Question: which of 12 crystals that contain manganese reaches a maximum zone-centre phonon frequency without LO shift of 293 cm⁻¹, within 10 cm⁻¹? I compute candidates one by one using PBEsol in the unnamed plane-wave code.

Earlier calculations supply the following bulk moduli for the candidates.

```
candidate	structure	bulk modulus (GPa)
La2MnCoO6	R-3	179.7
YMnC	P4/nmm	110.0
MnAlFeAu	F-43m	175.2
Mn3Ge2Sn	P6/mmm	143.1
Mn2CoIrGe2	P-6m2	174.9
MnZnF6	Fm-3m	95.2
MnCoRhGe	F-43m	219.2
HfVMn2	Heusler	200.2
MnGaNi2	Heusler	182.6
MnAlFePt	F-43m	212.7
MnW	CsCl type	288.7
MnGaCo2	Heusler	219.8
```

Guide for the choice: in earlier results for crystals that contain manganese, crystals with a higher bulk modulus have mostly had a lower maximum zone-centre phonon frequency without LO shift.

1. The first candidate is YMnC, and its maximum zone-centre phonon frequency without LO shift comes out as 564 cm⁻¹.
2. That is too high, so I turn to a crystal with a higher bulk modulus: HfVMn2, at 200.2 GPa. It gives 249 cm⁻¹.
3. The linear estimate from the last two runs is a bulk modulus near 187.6 GPa. The closest remaining candidate is MnGaNi2, at 182.6 GPa. It gives 260 cm⁻¹.
4. From a straight line through the two latest results, the target lies near a bulk modulus of 129.8 GPa. Mn3Ge2Sn, with 143.1 GPa, is closest and gives 317 cm⁻¹.
5. A straight line through the last two results puts the target at a bulk modulus of about 159.7 GPa. Of those left, Mn2CoIrGe2 comes nearest (174.9 GPa), and it gives 284 cm⁻¹.

This is the crystal I was looking for, so the search ends here.